At which share of Be replaced by Al does the mean nearest-neighbour distance of BeRh (CsCl type) come to 2.4969 Å, within 0.0090 Å? We find out with PET-OMAD-S in UPET. We can run the calculation only at 0, 33.3, 66.7 and 100 %.

The first run, at 33.3 %, gives 2.4189 Å. Too low. To find the direction we need a second point. At 0 % the result is 2.3829 Å. Wrong direction. We switch to 66.7 % on the other side and get 2.4918 Å. We are within the tolerance now, and the search stops after three runs.